The task is to find the pressure that brings the Poisson's ratio of Na2Te (antifluorite) to 0.3667, within 0.0050. Each run uses PBEsol in Quantum ESPRESSO 7.5. Runs are possible at 0, 2, 4 and 6 GPa only.

The first run, at 0 GPa, gives 0.2632. The first result, from a setting at the end of the range, lies below the target. The remaining settings all lie on one side, and the search picks 4 GPa from them. This run returns 0.3538. The value moved toward the target without reaching it. A run further on, at 6 GPa, gives 0.3811. No available setting meets the target of 0.3667. It lies between the results for the neighbouring settings 4 GPa and 6 GPa, neither of which comes close enough. The nearer one, 4 GPa, gives 0.3538, and linear interpolation places the target near 4.9 GPa.